The biaxial strain in the (100) plane at which Pt5RuSiGe2 (Pm) reaches a target strain normal to the plane

The strain normal to the plane of Pt5RuSiGe2 (Pm) is calculated at several values of biaxial strain in the (100) plane with PBE in VASP 6.6.1, until it reaches −2.6 % to within 0.3 %. Results can only be obtained for -2, -1, +1 and +2 %.

The first run, at −1 %, gives 1.5 %. At this stage the result is too high. It is known that a crystal that is stretched in a plane usually gets thinner across it, so the search moved to +2 %, which gave −3.1 %.

Since the target falls between the values at −1 % and +2 %, +1 % is tried next. It gives −1.6 %. The search ends without a match. Settings +1 % and +2 % are neighbours whose results bracket −2.6 %, yet both fall outside the tolerance. Of the two, +2 % comes closest at −3.1 %. Linear interpolation puts the target at roughly +1.7 %.